Screening of crystals of space group P2 that contain oxygen for a target minimum optical phonon frequency

I wanted to find out which of 11 crystals of space group P2 that contain oxygen had a minimum optical phonon frequency of 125.0 cm⁻¹, within 3.0 cm⁻¹. The candidates were calculated one at a time with PBEsol in the unnamed plane-wave code.

The following table gives the bulk modulus of the candidates, which had been calculated earlier.

```
candidate  bulk modulus (GPa)
MgZrTa2O8                 166
TaNbIn2O8                 177
MgTiTa2O8                 181
TaNbGa2O8                 208
GaCuW2O8                  174
Sc2TaNbO8                 179
MgTa2SiO8                 206
HfSiO4                     40
ZrSiO4                     38
TaNbBi2O8                 130
MgHfTa2O8                 172
```

Earlier results for crystals of space group P2 that contain oxygen showed that those with a higher bulk modulus mostly had a higher minimum optical phonon frequency, and this was used to guide the choice of candidates.

For the first candidate, MgZrTa2O8, the minimum optical phonon frequency was 101.1 cm⁻¹. Because the result was too low, the search turned to a higher bulk modulus. TaNbGa2O8, with a bulk modulus of 208 GPa, gave 124.5 cm⁻¹. The result was within the tolerance, so this crystal was the one looked for.